Finding a crystal with a given minimum direct gap among crystals of four elements

Target minimum direct gap 1.3 eV, tolerance 0.1 eV, among 10 crystals of four elements. Calculations one candidate at a time, PBE in GPAW 26.7.0. All structures had been relaxed with PBEsol prior to the calculations.

The mean atomic mass is already known for each candidate:

\begin{tabular}{lrr}
\hline
candidate & structure & mean atomic mass (u) \\
\hline
BaZrGe2O7 & Imma & 44.2 \\
LaYAl2O6 & Fm-3m & 37.8 \\
Al2B2AsP3 & Amm2 & 30.4 \\
YAl2InN4 & P2/m & 39.2 \\
InTlBrCl & P4mm & 108.6 \\
GaInB2N4 & P3m1 & 32.8 \\
ZnPbSeS & R3m & 95.9 \\
ScGa2B3N6 & Cm & 25.1 \\
Cd3HgTe3S & Pmm2 & 119.1 \\
BiSbTe2S & Pm & 123.6 \\
\hline
\end{tabular}

Earlier results for crystals of four elements show that a higher mean atomic mass mostly goes with a smaller minimum direct gap. This guides the choice of the next candidate. Run 1: LaYAl2O6. Result 3.2 eV. A higher mean atomic mass should lower the result. Candidate InTlBrCl (108.6 u) gives 1.2 eV. This crystal meets the target within tolerance, found after two runs. End of search.